Crystals of space group P6_222 screened for a wanted effective electron mass

Among 9 crystals of space group P6_222, we looked for an effective electron mass of 0.381 mₑ, within 0.040 mₑ. The effective electron mass was computed with r2SCAN in VASP for one candidate at a time. The table below lists the band gap of each candidate from earlier calculations.

```
candidate  band gap (eV)
BeF2                 8.9
SiO2                 6.3
SnO2                 2.6
ZnF2                 4.8
SiSe2                1.3
GeSe2                0.4
TiO2                 3.9
SiS2                 2.4
CO2                  6.9
```

We guided the choice by a trend seen in earlier results for crystals of space group P6_222. Those with a larger band gap mostly show a larger effective electron mass. The first candidate is GeSe2. Its effective electron mass is 0.093 mₑ. The result falls short of the target. SiS2, with its larger band gap of 2.4 eV, gives 0.344 mₑ. The result lies within the tolerance. This crystal is the one sought for a target of 0.381 mₑ, found after two runs.